Finding the share of Se replaced by S that gives PdSe2 (Pa-3) a chosen density

For PdSe2 (Pa-3), the density should reach 5.7 g/cm³, within 0.1 g/cm³. The share of Se replaced by S needed is found with MACE-MPA-0 in MACE. Calculations are available only at 0, 37.5, 50, 87.5 and 100 %.

A first run at 37.5 % yields 6.5 g/cm³. A second run is needed to find the direction, as the value is too high. At 0 % it gives 7.2 g/cm³. A linear estimate from the last two runs puts the target near 80 %. The closest available setting is 87.5 %, which gives 5.7 g/cm³. That lies close enough to the target of 5.7 g/cm³, and the search stops here.

All runs described above are collected here in order.

| share replaced (%) | density (g/cm³) |
|---|---|
| 37.5 | 6.5 |
| 0 | 7.2 |
| 87.5 | 5.7 |